**Finding the strain along [1-100] under uniaxial stress at which CuAu2Sn3 (P-3m1) has the wanted uniaxial stress**

We want to find the strain along [1-100] under uniaxial stress at which the uniaxial stress of CuAu2Sn3 (P-3m1) comes to -1.6 GPa, to within 0.1 GPa, using PBEsol calculations in VASP. We can run the calculation at -2, -1, +1 and +2 %, but not at settings between these values.

The search begins at +1 %, with a result of 0.7 GPa.

Our current value was too high. Physics helps here: more stretching needs more tensile stress. That fixes the side of the next setting, -2 %, and the run there gave -1.5 GPa. That meets the target of -1.6 GPa within the tolerance, which ends the search after two runs.